At which pressure does the lattice parameter b of TiNb3O8 (Immm) come to 6.6815 Å, within 0.0070 Å? Calculations with PBEsol in VASP 6.6.1 answer this. Runs can only be set up at the following settings: 0, 4, 8 and 16 GPa.

The search begins at 0 GPa, which gives 6.7537 Å.

So far the result is too high, and it is known that pressure usually shortens the lattice parameters. The search therefore continues with 4 GPa and obtains 6.7157 Å.

A straight line through the last two runs reaches the target at about 7.6 GPa. The nearest available setting is 8 GPa, which gives 6.6796 Å.

This result lies within the tolerance, and the search ends here.